The task is to find, among 16 crystals of two elements, a crystal whose volume per atom is 25.1 Å³ within 1.0 Å³. Calculations with PBE in VASP treat one candidate after another.

The candidates and their known mean atomic masses are as follows.

```
candidate   structure  mean atomic mass (u)
CaC            P4/mmm                  26.0
Zn3F       Cu3Au type                  53.8
Zr2C3           P-3m1                  43.7
Ta2Ru          P6/mmm                 154.3
AgCl           P6/mmm                  71.7
CoBr4           Im-3m                  75.7
BP               Cmcm                  20.9
NaH3               P1                   6.5
Ge3Cl        P6_3/mmc                  63.3
CsSc             Pmma                  88.9
SnAs2           F-43m                  89.5
Mg2I           P4/mmm                  58.5
Mo2F3              P1                  49.8
Rb4S3           Pm-3m                  62.6
Ta5Ru           P-6m2                 167.6
Ta5C           P4/mmm                 152.8
```

For crystals of two elements, previous calculations show a trend: the mean atomic mass and the volume per atom mostly rise together. A higher mean atomic mass therefore suggests a larger volume per atom.

We begin with NaH3. Its volume per atom comes out as 15.0 Å³. Too low. The next candidate should have a higher mean atomic mass, so we take Zr2C3 (43.7 u). Its result is 11.6 Å³. Against the rule of thumb, Zr2C3 lies further from the target. Other factors than the mean atomic mass play a part, and we go on. To raise the result, we choose SnAs2, whose mean atomic mass of 89.5 u is higher. The calculation gives 25.7 Å³. This crystal is therefore the one sought, and the search ends after three runs.